Selection of a crystal with a target density from crystals that contain hafnium

Which of 10 crystals that contain hafnium has a density of 7.749 g/cm³, within 0.200 g/cm³? The candidates are calculated one by one with r2SCAN-L in VASP 6.6.1. The following table gives the mean atomic mass of every candidate, which is known in advance.

```
candidate,mean atomic mass (u)
HfMoN2 (P312),75.61
HfW2 (cubic Laves),182.06
SrHfO3 (R-3c),62.82
Hf2C (CdI2 type),123.00
HfV2SiC4 (P3m1),44.56
Hf3TiN4 (Pmmm),79.92
HfMoSi2C4 (P3m1),47.33
HfZn2SnO6 (R3),52.40
ZrHf3N4 (Pmmm),85.34
Hf2S (P6_3/mmc),129.68
```

Within crystals that contain hafnium, earlier results show a higher density mostly accompanying a higher mean atomic mass, which guides the selection.

The first candidate is ZrHf3N4, whose density comes out as 12.116 g/cm³. The result lies above the target. Moving to a lower mean atomic mass, the next candidate is HfV2SiC4, at 44.56 u, and it gives 6.096 g/cm³. A straight line through the last two results puts the target at a mean atomic mass of about 55.76 u. HfZn2SnO6 comes nearest among those left, at 52.40 u. It gives 7.505 g/cm³. This is too low, so a crystal with a higher mean atomic mass is taken next: SrHfO3, whose mean atomic mass is 62.82 u. It gives 7.640 g/cm³. The result matches the target of 7.749 g/cm³, so this is the crystal that was looked for.